To find the pressure at which the density of NaCrSe2 (C2/m) is 4.799 g/cm³, within 0.020 g/cm³, I ran a series of calculations with PET-OMat-S in UPET. Bear in mind that the calculations can be set up at 0, 1, 2 and 3 GPa and at no other settings.

To begin with I tried 0 GPa, which gave 4.578 g/cm³.
The value so far was too low, and since pressure raises the density, the next setting had to lie on the side that corrects this. I chose 2 GPa, which gave 4.765 g/cm³.
Going on in the same direction, to 3 GPa, seemed the natural next step, since the last one had not gone far enough. The result there was 4.851 g/cm³.
No setting reached the target in the end. 2 GPa and 3 GPa are neighbours among the available settings, and 4.799 g/cm³ lies between their results, yet neither result falls within the tolerance. The closer of the two is 2 GPa, with 4.765 g/cm³, and a straight line between them reaches the target at about 2.4 GPa.